Selecting from crystals that contain silver by bulk modulus

Which of 14 crystals that contain silver has a bulk modulus of 35.2 GPa? A deviation of up to 5.0 GPa is accepted. The bulk modulus is computed with MACE-MPA-0 in MACE 0.3.16, for one crystal after another.

The following table lists the formation energy of each candidate. These values come from earlier calculations.

| candidate | structure | formation energy (eV/atom) |
|---|---|---|
| NiAgIr6 | P-6m2 | 0.2806 |
| NiCuAg4Sn2 | Pmm2 | 0.0381 |
| CaAg4Sb2 | R-3m | -0.2772 |
| Ag3IBr2 | P-3m1 | -0.4033 |
| TiAlAg2 | P4/mmm | -0.0328 |
| BeAg2SnSe4 | I-4 | -0.3922 |
| Al2CuAg | R3m | -0.0245 |
| BaLiAgGeSe4 | I-4 | -0.9414 |
| TiCo2Ag | P4/mmm | 0.0263 |
| Al3CuAg | R3m | -0.0211 |
| Y2CuAgO4 | P-6m2 | -2.4563 |
| BeAg2PbSe4 | I-4 | -0.3044 |
| Al2CoAg | P3m1 | -0.0244 |
| Al2Ag2Se3S | C2 | -0.6595 |

Earlier results cover crystals that contain silver. They show that a higher formation energy mostly comes with a higher bulk modulus. The workflow uses this to pick candidates. The search starts with CaAg4Sb2. The result is 49.5 GPa. The value exceeds the target. A crystal with a lower formation energy is chosen next: Ag3IBr2, at -0.4033 eV/atom. It gives 38.6 GPa. This crystal is the one that was looked for. The search ends here.